Among 11 single layers, we search for one with an electron affinity of 5.14 eV within 0.10 eV, calculating each candidate separately with r2SCAN in VASP. For each candidate, the band gap from earlier calculations is listed here.

| candidate | band gap (eV) |
|---|---|
| PbBi2Te4 | 1.32 |
| Bi2S2O | 2.29 |
| TiCrCl6 | 0.60 |
| MgH2O2 | 4.05 |
| MnI2 | 2.16 |
| Ga3TeSe2 | 2.01 |
| Bi2Sb4TeSe8 | 0.81 |
| SbBrO | 2.03 |
| TlF | 4.08 |
| GeCl2 | 2.97 |
| HfPt2S6 | 1.81 |

Among single layers, earlier results show that the electron affinity is mostly smaller where the band gap is larger. This rule guides the search.

1. A first calculation on Ga3TeSe2 returns 3.69 eV.
2. Too low, then. Next is Bi2Sb4TeSe8, whose band gap of 0.81 eV is smaller, and it yields 4.91 eV.
3. As the value falls short of the target, the next candidate should have a smaller band gap. This is TiCrCl6, at 0.60 eV, which gives 5.16 eV.

This is the crystal we were looking for, so the search ends.